# Locating a chosen electron affinity among films with (110) faces

We ask which of 13 films with (110) faces has an electron affinity of 5.09 eV, within 0.10 eV. We compute the electron affinity for one candidate at a time with r2SCAN+D3(BJ) in VASP. All structures had been relaxed with PBEsol before these calculations. Known values of the band gap, from earlier calculations, are listed for each candidate in the table.

| candidate | crystal structure | film | band gap (eV) |
|---|---|---|---|
| CaCl2(110) | fluorite | 11.7 Å | 5.01 |
| InAs(110) | zinc blende | 12.9 Å | 0.91 |
| BP(110) | zinc blende | 6.4 Å | 0.90 |
| SiO2(110) | C222_1 | 13.1 Å | 2.60 |
| CaGeN2(110) | I-42d | 7.7 Å | 2.39 |
| InN(110) | zinc blende | 7.1 Å | 0.82 |
| GaCuSe2(110) | I-42d | 4.0 Å | 2.12 |
| AlP(110) | zinc blende | 11.6 Å | 1.57 |
| ZnS(110) | zinc blende | 15.2 Å | 2.93 |
| SnS2(110) | I-42d | 12.2 Å | 1.89 |
| InP(110) | – | 8 Å, P at the surface | 1.60 |
| Ga3AsP2(110) | Cmc2_1 | 11.4 Å | 1.61 |
| CdO(110) | zinc blende | 10.7 Å | 0.66 |

Previous results on films with (110) faces indicate that the electron affinity is mostly smaller where the band gap is larger. The search relies on this trend.

We compute InAs(110) first and obtain 4.19 eV. The result is too low. We therefore pick a crystal with a smaller band gap: CdO(110), at 0.66 eV. It gives 5.28 eV. This exceeds the target. The next candidate has a larger band gap. We choose BP(110), with 0.90 eV, which yields 5.09 eV. This crystal is therefore the one sought, and the search ends.